Sought: the biaxial strain in the (0001) plane that gives Ti3Co3Si2Ge (P-6) a strain normal to the plane of −1.954 % ± 0.300 %. Method: CHGNet 0.3.0. Program: the chgnet package. Calculations are available only at -2, -1, +1 and +2 %.

Run 1: −1 %, result 1.328 %. The result is too high. The next setting, +1 %, was taken on the side indicated by the fact that a crystal that is stretched in a plane usually gets thinner across it. It gave −1.459 %.

The value moved toward the target without reaching it, so the setting is taken further, to +2 %. Result: −2.764 %. The search ends without a match. Settings +1 % and +2 % are neighbours and their results enclose −1.954 %, yet both fall outside the tolerance. Closest: +1 %, −1.459 %. Interpolated setting for the target: about +1.4 %.